Finding the pressure that gives LaFeAsO (P4/nmm) a set density

We sought the pressure at which the density of LaFeAsO (P4/nmm) reached 7.10 g/cm³ to within 0.02 g/cm³, using r2SCAN calculations in VASP 6.6.1. Runs were possible only at 0, 1.5, 3 and 6 GPa.

At 0 GPa, the first result was 6.90 g/cm³. The value was too low. Since pressure raises the density, the next run used 3 GPa, which gave 7.10 g/cm³. This was within the tolerance, and the search ended after two runs.